To find which of 11 crystals of three elements reaches a formation energy of -1.843 eV/atom within 0.070 eV/atom, the candidates are calculated one after another with MACE at the MACE-MPA-0+D3(BJ) level. As a starting point, the mean nearest-neighbour distance of every candidate is available from earlier calculations, and these values are given in the following table.

```
candidate  structure  mean nearest-neighbour distance (Å)
MgCO3           R-3c                                 1.46
Zr3Si3N8          R3                                 1.81
Al2Ge4O11        P-1                                 1.75
MgSn5O6         Pmm2                                 2.15
SiBiTe3        P-31m                                 2.61
CaY2Se4       spinel                                 2.80
Ga4TeSe3          Cm                                 2.47
Zn2PCl          P3m1                                 2.34
MgZnS2         P-4m2                                 2.38
VSnS4           P3m1                                 2.47
SiCO4          F-43m                                 1.41
```

Since earlier results for crystals of three elements show that those with a larger mean nearest-neighbour distance mostly have a higher formation energy, the mean nearest-neighbour distance of each candidate offered a guide to where its formation energy would lie.

1. The first candidate is MgZnS2, whose formation energy comes out as -1.178 eV/atom.
2. Because the last value is too high, Zr3Si3N8 is chosen next for its smaller mean nearest-neighbour distance of 1.81 Å, yielding -1.170 eV/atom.
3. Contrary to the guiding rule, the result for Zr3Si3N8 lies further from the target, so factors other than the mean nearest-neighbour distance also play a part. As the result exceeds the target, the search turns to a crystal with a smaller mean nearest-neighbour distance, namely SiCO4 (1.41 Å), and obtains -1.836 eV/atom.

This crystal is therefore the one that was sought, and the search ended there.